### Screening single layers that contain sulfur for a given value of effective hole mass

Which of 10 single layers that contain sulfur has an effective hole mass of 0.548 mₑ, within 0.009 mₑ? The effective hole mass is calculated with LDA in GPAW 26.7.0, one candidate at a time. The calculations start from structures that had been relaxed beforehand with PBE+D3(BJ).

Earlier calculations provide the minimum direct gap for every candidate, as listed in the table.

```json
[
  {"candidate": "WMo2Se2S4", "minimum direct gap (eV)": 1.7},
  {"candidate": "HfSn2S6", "minimum direct gap (eV)": 1.3},
  {"candidate": "TiSn2S6", "minimum direct gap (eV)": 0.8},
  {"candidate": "ZrHfS4", "minimum direct gap (eV)": 0.9},
  {"candidate": "Sn3Se5S", "minimum direct gap (eV)": 1.2},
  {"candidate": "Sn5SeS9", "minimum direct gap (eV)": 1.0},
  {"candidate": "W2MoSe2S4", "minimum direct gap (eV)": 1.8},
  {"candidate": "Sb6Te8S", "minimum direct gap (eV)": 0.9},
  {"candidate": "HfS3", "minimum direct gap (eV)": 1.0},
  {"candidate": "GeSn2Se4S2", "minimum direct gap (eV)": 0.3}
]
```

In earlier results for single layers that contain sulfur, a larger effective hole mass is mostly found together with a larger minimum direct gap. This helps in picking the next candidate.

The first result is that of GeSn2Se4S2: 0.367 mₑ. This is below the target, and Sn5SeS9 is chosen next for its larger minimum direct gap of 1.0 eV. It yields 0.423 mₑ. With the value too low, a candidate with a larger minimum direct gap follows. WMo2Se2S4, whose minimum direct gap is 1.7 eV, gives 0.553 mₑ. The crystal therefore meets the condition, and no further candidates need to be checked.